Which of 15 point defects in crystals that contain aluminium has a change in volume per atom of 1.08 % within 0.08 %? The change in volume per atom is calculated with GFN1-xTB in tblite 0.8.0, one candidate at a time.

Values of distance to the site's neighbours for all candidates, taken from earlier calculations, are as follows.

| candidate | crystal structure | defect | mean distance to neighbours (Å) |
|---|---|---|---|
| Al2AsP | P3m1 | Te-doped, +1.2% biaxial strain in the (0001) plane, cell of 36 atoms | 2.630 |
| AlGaIn2As4 | P3m1 | Zn-doped, cell of 32 atoms | 2.512 |
| Al2Ga2As3P | R3m | Ge-doped, cell of 32 atoms | 2.587 |
| AlGa5As6 | P3m1 | Ge-doped, cell of 36 atoms | 2.533 |
| GaAlAs2 | I-4m2 | Te-doped, cell of 32 atoms | 2.690 |
| Al6As3P2N | P31m | Sn-doped, cell of 36 atoms | 2.298 |
| Al5As4P | I-4m2 | Sn-doped, cell of 50 atoms | 2.689 |
| Al5Ga3As8 | P3m1 | Zn-doped, cell of 48 atoms | 2.544 |
| Al2GaP3 | Cm | Zn-doped, cell of 24 atoms | 2.527 |
| AlGa2As2P | P3m1 | 12.5% Si | 2.376 |
| AlGaIn2P4 | Cm | 25% Si, −2% biaxial strain in the (001) plane | 2.263 |
| AlGa2As3 | P6_3mc | Cd-doped, cell of 36 atoms | 2.685 |
| Al4GaAs5 | Cm | 8.33% Cd | 2.688 |
| AlAs | wurtzite | Zn-doped, cell of 36 atoms | 2.527 |
| AlGaAsP | Pmm2 | 25% Zn | 2.502 |

The choice uses the trend found earlier for point defects in crystals that contain aluminium: a larger distance to the site's neighbours mostly comes with a larger change in volume per atom. The first candidate, Zn-doped Al2GaP3, gives 0.96 %. The value falls short of the target, so Zn-doped Al5Ga3As8, with a larger distance to the site's neighbours of 2.544 Å, comes next and gives 0.12 %. The result for Zn-doped Al5Ga3As8 runs against the rule of thumb and lies further from the target, so more than the distance to the site's neighbours matters. We continue. Since the result is too low, we turn to a larger distance to the site's neighbours and take Cd-doped AlGa2As3 (2.685 Å). It gives 1.04 %. This is the crystal sought, and the search ends.